## Solving for pressure: the density of SiO2 (P3_221)

For SiO2 (P3_221), we search for the pressure at which the density equals 3.1 g/cm³ within 0.1 g/cm³. All runs use PET-OMat-S in UPET. Only 0, 4, 8 and 12 GPa are available as settings for the runs.

At 8 GPa, the first calculation yields 2.9 g/cm³.

We know that pressure raises the density. With the current value too low, this points to 12 GPa, which yields 3.1 g/cm³. The result meets the target 3.1 g/cm³ within the tolerance, and we stop here after two runs.